# Density of Al4C3 (R-3m) as a function of share of Al replaced by Ga

For Al4C3 (R-3m), the share of Al replaced by Ga is varied until the density reaches 5.1 g/cm³, within 0.2 g/cm³. Each value comes from r2SCAN in VASP. Runs are restricted to 0, 25, 62.5, 87.5 and 100 %, and no other settings can be requested.

We start at 100 % and obtain 6.0 g/cm³. 62.5 % is tried next and gives 5.0 g/cm³. It was the only direction left, because the first run used an extreme setting and its value was too high. That is close enough to the target of 5.1 g/cm³, and no further runs are needed. By interpolation, the setting for exactly 5.1 g/cm³ is about 66.2 %.